A screen of crystals that contain gallium for a given effective electron mass

Which of 12 crystals that contain gallium has an effective electron mass of 0.164 mₑ, within 0.010 mₑ? We calculate the effective electron mass for one candidate at a time, with MS2 in VASP. The structures used here come from an earlier relaxation with PBEsol.

The table shows the minimum direct gap for each candidate. These values come from earlier calculations.

```
candidate          minimum direct gap (eV)
LaGa2BiO6 (P-3m1)                    2.841
Ga2O3 (C2/m)                         2.515
Y2Sc2GaN5 (R3m)                      1.464
Sc2AlGaO6 (R3)                       5.020
AlGaIn2N4 (P3m1)                     0.502
LiGaTeS (R3m)                        1.914
ScAlGa2O6 (R3)                       4.390
Y5GaN6 (P-6m2)                       1.193
YGaN2 (I4_1/amd)                     1.866
Ga3InP4 (R3m)                        1.521
Sc2GaIn2N5 (Cm)                      2.134
AlGa2BN4 (Pm)                        2.739
```

Earlier results hold a useful hint for crystals that contain gallium. Those with a larger minimum direct gap tend to have a larger effective electron mass. So the minimum direct gap guides the search.

The first candidate is ScAlGa2O6. Its effective electron mass comes out as 0.351 mₑ.

This lies above the target. So we move to a smaller minimum direct gap. LaGa2BiO6 has 2.841 eV and gives 0.531 mₑ.

This goes against our guide. The result for LaGa2BiO6 is further from the target. Clearly the minimum direct gap does not decide everything. The search goes on. With the value too high, the next candidate is Sc2GaIn2N5, with a smaller minimum direct gap (2.134 eV). It yields 0.195 mₑ.

The straight line through the last two results reaches the target at a minimum direct gap of about 2.069 eV, and LiGaTeS (1.914 eV) is closest among those left. It gives 0.281 mₑ.

The result for LiGaTeS moved away from the target, against the rule of thumb. So the minimum direct gap is not all that counts. We continue the search. As the last value lies above the target, Ga3InP4, with a smaller minimum direct gap of 1.521 eV, follows. It yields 0.162 mₑ.

This is the crystal we want. It took five runs to find it.